## Screening crystals of space group Cm by transverse speed of sound

Calculations with UPET 0.3.1, using PET-OMat-S, are performed candidate by candidate in order to find which of 11 crystals of space group Cm has a transverse speed of sound of 1.947 km/s, within 0.100 km/s. Previous calculations provide the volume per atom for all of the candidates. These values are given below.

```json
[
  {"candidate": "Si7Ge3SnC", "volume per atom (Å³)": 20.295},
  {"candidate": "MnCoPt2B2", "volume per atom (Å³)": 11.041},
  {"candidate": "Si9Ge2Sn", "volume per atom (Å³)": 22.001},
  {"candidate": "Mg6Te4SeS", "volume per atom (Å³)": 24.198},
  {"candidate": "NaLiSi4N6", "volume per atom (Å³)": 10.401},
  {"candidate": "Sc2FeBiO6", "volume per atom (Å³)": 17.975},
  {"candidate": "Ge5SnTe4Se2", "volume per atom (Å³)": 27.765},
  {"candidate": "Hf4TeSe2S5", "volume per atom (Å³)": 25.149},
  {"candidate": "In8CdHgSb8Se2", "volume per atom (Å³)": 35.479},
  {"candidate": "ScAl3GaInN6", "volume per atom (Å³)": 12.237},
  {"candidate": "Si8GeSn2C", "volume per atom (Å³)": 22.281}
]
```

Among crystals of space group Cm, a larger volume per atom has generally gone together with a lower transverse speed of sound in earlier results. The search makes use of this.

First in line is In8CdHgSb8Se2, with a calculated transverse speed of sound of 1.724 km/s. Being too low, the result points towards a smaller volume per atom. The choice falls on Ge5SnTe4Se2 (27.765 Å³), which gives 1.758 km/s. As the result falls short of the target, the next candidate should have a smaller volume per atom. Hf4TeSe2S5, with 25.149 Å³, yields 2.000 km/s. This is the crystal that was sought, and the search ends after three runs.